## Screening point defects in crystals that contain oxygen for a target change in volume per atom

Using PBEsol in the unnamed plane-wave code, the change in volume per atom is calculated for candidates from 14 point defects in crystals that contain oxygen in turn until one lies within 0.10 % of 0.54 %.

Earlier calculations give the distance to the site's neighbours for every candidate, as shown in the following table.

```
candidate  crystal structure                      defect  mean distance to neighbours (Å)
NbInO4                  P2/c  Pb-doped, cell of 24 atoms                           2.2995
ZnAl2O4               spinel  As-doped, cell of 28 atoms                           2.1218
MgZn6CdO8                 Cm   P-doped, cell of 32 atoms                           2.3496
GaCuO2                Pna2_1  Pb-doped, cell of 32 atoms                           2.5808
SrTiO3                I4/mcm  Re-doped, cell of 40 atoms                           1.9546
CaTiGeO5                C2/c  In-doped, cell of 32 atoms                           2.1291
ZnO                 wurtzite                     6.25% N                           1.9257
TaNbV2O10                 Pm                       10% N                           1.6550
Zr2HfTiO8               C222  Sb-doped, cell of 36 atoms                           2.0853
SrCa4O5                 C2/m   P-doped, cell of 30 atoms                           2.6735
BaInBO3F2              P-62c  Zn-doped, cell of 48 atoms                           1.8146
MgZn4CdO6                 Cm  Ga-doped, cell of 24 atoms                           1.9023
La2Ti2O7              Cmc2_1                     7.14% N                           1.9174
Ca2SnO4                 Pbam  Ge-doped, cell of 56 atoms                           1.9745
```

In earlier results for point defects in crystals that contain oxygen, the distance to the site's neighbours and the change in volume per atom mostly rise together: a larger distance to the site's neighbours comes with a larger change in volume per atom. This is used to select candidates.

Starting with P-doped SrCa4O5, the result is 4.97 %. Above target. Next is Re-doped SrTiO3, chosen for its smaller distance to the site's neighbours (1.9546 Å), with the result 0.60 %. The value falls inside the tolerance. This is the crystal the search was for.